At which biaxial strain in the (0001) plane does the minimum direct gap of SnC (P6_3mc) reach 0.60 eV, within 0.02 eV? Calculations with PBE in Elk answer this. Runs can be made at 0, +1.2, +2.4 and +3.6 % only.

The first run is made at +3.6 %. The result is 0.26 eV.

A result that is too low at an extreme setting leaves settings on one side only. The search therefore continued with +2.4 %. This run gave 0.42 eV.

A linear estimate from the last two runs puts the target near +1.0 %. The closest setting is +1.2 %, which gives 0.59 eV.

The result lies within the tolerance. No further runs were needed.